A screen of crystals that contain molybdenum for a chosen maximum zone-centre phonon frequency without LO shift

Among 12 crystals that contain molybdenum, the workflow searches for one with a maximum zone-centre phonon frequency without LO shift of 774 cm⁻¹ within 20 cm⁻¹. The maximum zone-centre phonon frequency without LO shift is obtained from PBE calculations in VASP, one candidate at a time.

Each candidate's mean atomic mass is already known. The table below lists these values.

```
candidate  structure  mean atomic mass (u)
TiMoN2         P-3m1                 42.96
Ba2MnMoO6      Fm-3m                 52.15
MoSiC2        P6_3mc                 37.01
AlCuMo2       P4/mmm                 70.61
WMo             Cmme                139.90
MoC          WC type                 53.98
Nb2MoCN2       P-6m2                 53.63
MoSi2         P6_422                 50.71
PdMoGe        P4/nmm                 91.67
WMoO6           Cmm2                 46.97
AlRu2Mo      Heusler                 81.27
TiCoAuMo        P4mm                 99.93
```

In earlier results for crystals that contain molybdenum, the maximum zone-centre phonon frequency without LO shift mostly falls as the mean atomic mass rises, so that a higher mean atomic mass goes with a lower maximum zone-centre phonon frequency without LO shift. The candidates are chosen accordingly. The first crystal to be calculated is Nb2MoCN2, and the result is 672 cm⁻¹. The result is below the target. The search therefore moves to a crystal with a lower mean atomic mass, TiMoN2 (42.96 u), which gives 594 cm⁻¹. The calculation for TiMoN2 did not follow the rule of thumb and moved away from the target. This means the mean atomic mass does not account for everything, and further candidates are tried. To bring the value up, the next candidate should have a lower mean atomic mass. The choice is MoSiC2, at 37.01 u, which gives 760 cm⁻¹. The search is complete after three runs, because this crystal matches the target within the tolerance.